This search looks for the biaxial strain in its plane that gives NbWS4 (single layer) a film height of 3.11 Å ± 0.01 Å. The runs are made with PBE in GPAW. The available settings are limited to 0, +1.2, +2.4 and +3.6 %.

The search starts at 0 %. The result is 3.14 Å. At the extreme setting of the first run, the value is too high. This leaves settings on one side only. The search moves to +2.4 %. It gives 3.08 Å. Joined by a straight line, the last two runs reach the target at about +1.2 %. So the next run is at +1.2 %, the nearest setting available. It gives 3.11 Å. The result is close enough to the target. No further runs are needed.